Setting the electron affinity of ZnS (zinc blende) through the choice of thickness of a film with (110) faces

At which thickness of a film with (110) faces does the electron affinity of ZnS (zinc blende) come to 3.569 eV, within 0.020 eV? This is determined with PBE in VASP. Prior to these calculations, the structures were relaxed with PBEsol. The accessible settings are limited to 3.8, 7.6, 11.4 and 15.1 Å.

The first run, at 7.6 Å, gives 3.476 eV. The value is too low. Since a single run gives no direction, a second run follows at 11.4 Å, giving 3.560 eV. The result matches the target of 3.569 eV within tolerance, and no further runs are needed.